### Se2S (C2): finding the biaxial strain in the (001) plane that gives the wanted minimum direct gap

This report tracks a search: we vary the biaxial strain in the (001) plane for Se2S (C2) until its minimum direct gap reaches 1.532 eV within 0.020 eV, calculating with HSE06@PBE in GPAW. The crystal structures come from an earlier relaxation with PBE+D3(BJ). We restrict the search to -3, -2, -1 and 0 %, since the setup allows runs at these settings only.

At 0 %, the first calculation yields 1.703 eV.

At the outermost setting the first run gives a value that is too high. The remaining candidates all lie on one side, and the next run, with -1 %, gives 1.583 eV.

The direction is right and the step too small. We go on to -2 % and get 1.461 eV.

The search ends without a match. Settings -2 % and -1 % are neighbours and enclose 1.532 eV, yet both miss the tolerance. Of the two, -1 % gives the closer value, 1.583 eV, and a linear estimate places the target near -1.4 %.